SevenNet-l3i5 calculations in SevenNet 0.13.0, one candidate at a time, seek a maximum zone-centre phonon frequency without LO shift of 179.8 cm⁻¹ (within 2.0 cm⁻¹) among 9 crystals of the CsCl type. The table gives the mean atomic mass, already known, for every candidate.

| candidate | mean atomic mass (u) |
|---|---|
| TaMo | 138.4 |
| ZnAu | 131.2 |
| LuAu | 186.0 |
| MnAl | 41.0 |
| SrMg | 56.0 |
| MnPd | 80.7 |
| TiFe | 51.9 |
| AgW | 145.9 |
| MgAg | 66.1 |

For crystals of the CsCl type, earlier results link a higher mean atomic mass mostly to a lower maximum zone-centre phonon frequency without LO shift. The search uses this to choose candidates.

1. For ZnAu, the first candidate, the maximum zone-centre phonon frequency without LO shift is 125.2 cm⁻¹.
2. Too low, hence a lower mean atomic mass. MnPd, at 80.7 u, gives 132.1 cm⁻¹.
3. The result is too low, so MnAl follows, with a lower mean atomic mass of 41.0 u. It yields 305.1 cm⁻¹.
4. A linear estimate from the last two results places the target near a mean atomic mass of 69.8 u. The closest remaining candidate is MgAg, at 66.1 u, giving 181.0 cm⁻¹.

The value falls inside the tolerance, so the search stops with this crystal.